The task is to find the biaxial strain in the (100) plane at which PbS2 (I4/mcm) has a volume per atom of 24.105 Å³, to within 0.020 Å³. The calculations use SevenNet-l3i5 in SevenNet. Only -1, -0.5, 0, +0.5 and +1 % can be chosen as settings for a run.

We begin with 0 %, which gives 24.261 Å³.

The value so far is too high. Since stretching a crystal usually gives it more volume, the next run uses -1 %, which gives 24.067 Å³.

Since the results at -1 % and 0 % are on opposite sides of the target, the next run is at -0.5 %, in between. It gives 24.164 Å³.

The target of 24.105 Å³ falls between the results for -1 % and -0.5 %, but both miss it by more than the tolerance. Of the two, -1 % is closer, giving 24.067 Å³. Interpolating linearly between them, we would reach 24.105 Å³ at about -0.80 %.